This part concerns WSi2 (I4/mmm). Using PBE calculations in Quantum ESPRESSO, I search for the pressure at which its lattice parameter c is 7.837 Å, give or take 0.005 Å. Runs are possible only at 0, 2.5, 5 and 10 GPa, so the answer has to come from these settings.

My first calculation was at 0 GPa. The result is 7.865 Å. The value so far was too high. Since pressure usually shortens the lattice parameters, I moved to 2.5 GPa, on the side this points to, and obtained 7.840 Å. With 7.840 Å at 2.5 GPa, the target of 7.837 Å is met. In all I made two runs.